**A target maximum zone-centre phonon frequency without LO shift among crystals of space group Amm2**

There are 11 candidates, all crystals of space group Amm2. The goal is a maximum zone-centre phonon frequency without LO shift of 448.68 cm⁻¹, with a tolerance of 30.00 cm⁻¹. Calculations use PET-MAD-S 1.6 in UPET, one crystal at a time. Each candidate has a volume per atom from earlier calculations. These are listed below.

| candidate | volume per atom (Å³) |
|---|---|
| NaScBi2Sb2 | 28.04 |
| HfTiSi4 | 15.12 |
| CsGeIBr2 | 39.07 |
| PdPtGe | 15.33 |
| Sc2AlIn3N6 | 11.51 |
| Ba3Mg2Hf3Sb10 | 27.96 |
| IrWO5 | 13.00 |
| IrMoO5 | 12.93 |
| Ti3Al4Mo3 | 15.84 |
| Nb3V2CN4 | 10.12 |
| Ta2Nb3N5 | 10.86 |

For crystals of space group Amm2, volume per atom and maximum zone-centre phonon frequency without LO shift tend to move in opposite directions. Earlier results show a larger volume per atom mostly paired with a lower maximum zone-centre phonon frequency without LO shift. This steers the choice.

The first candidate is Ba3Mg2Hf3Sb10. Its maximum zone-centre phonon frequency without LO shift comes out at 257.05 cm⁻¹.

This undershoots. The search turns to PdPtGe, whose volume per atom is smaller at 15.33 Å³. The result is 236.41 cm⁻¹.

The result for PdPtGe moved away from the target. This goes against the rule of thumb. The volume per atom alone does not decide the outcome. Since the value lies below the target, we choose Nb3V2CN4, a crystal with a smaller volume per atom (10.12 Å³). It returns 638.92 cm⁻¹.

The linear estimate calls for a volume per atom near 12.58 Å³. The closest remaining candidate is IrMoO5, with 12.93 Å³. The result is 876.78 cm⁻¹.

The rule of thumb fails for IrMoO5. The result moved away from the target. The volume per atom is only a partial guide. Since the value is too high, HfTiSi4 is taken next for its larger volume per atom of 15.12 Å³. The result is 459.08 cm⁻¹.

This crystal fits the requirement. No further candidates are needed.